## Finding the biaxial strain in the (001) plane that gives BAs (zinc blende) a chosen Poisson's ratio

PBEsol calculations in Quantum ESPRESSO are used to find the biaxial strain in the (001) plane at which the Poisson's ratio of BAs (zinc blende) equals 0.1199 to within 0.0020. Runs are available at 0, +1, +2 and +3 % and at no other settings.

The first run, at +2 %, gives 0.1311.

That is above the target. To learn which way to go we need a second point, and at +3 % the result is 0.1211. The result is close enough to the target of 0.1199, and no further runs are needed.